The target is a minimum direct gap of 0.825 eV for In2TeSe (Cm), with a tolerance of 0.009 eV. We vary the strain along [100] under uniaxial stress and compute each setting with HSE06@PBE in GPAW. Before these calculations, we relax the crystal structures with PBE+D3(BJ). Runs are possible only at -2.4, -1.6, -0.8 and 0 %, and the search therefore stays within this set.

The first run, at 0 %, gives 0.693 eV. With the first setting at the edge of the range and its value too low, the search has only one direction to go. It proceeds to -0.8 %, which gives 0.762 eV.

A straight line through the last two runs reaches the target at about -1.53 %. The nearest available setting is -1.6 %, and it gives 0.820 eV. This is close enough to the target of 0.825 eV, and the protocol ends after three runs.